Matching a wanted density among crystals of two elements

Can one of 10 crystals of two elements reach a density of 8.264 g/cm³? A match within 0.200 g/cm³ counts. We test candidates one after another with PBE, run in GPAW.

We already know the mean atomic mass of all candidates. Here it is.

<table>
<tr><th>candidate</th><th>mean atomic mass (u)</th></tr>
<tr><td>Si3Ge (Pmma)</td><td>39</td></tr>
<tr><td>TlSe (NiAs type)</td><td>142</td></tr>
<tr><td>MgTe (zinc blende)</td><td>76</td></tr>
<tr><td>AuPt3 (Cu3Au type)</td><td>196</td></tr>
<tr><td>SrCd (CsCl type)</td><td>100</td></tr>
<tr><td>ZnTe (P6_422)</td><td>96</td></tr>
<tr><td>Li3Ga2 (R-3m)</td><td>32</td></tr>
<tr><td>GeSn (P3m1)</td><td>96</td></tr>
<tr><td>CsP2 (cubic Laves)</td><td>65</td></tr>
<tr><td>SiC (P-6m2)</td><td>20</td></tr>
</table>

The choice follows a trend seen in earlier results for crystals of two elements. In these crystals, the density mostly rises with the mean atomic mass. A higher mean atomic mass usually means a higher density.

The first candidate is MgTe. Its density comes out at 3.671 g/cm³. That is too low. So the next crystal should have a higher mean atomic mass. We pick TlSe, with 142 u. It gives 8.338 g/cm³. The result is within the tolerance of the target value. This crystal is the answer.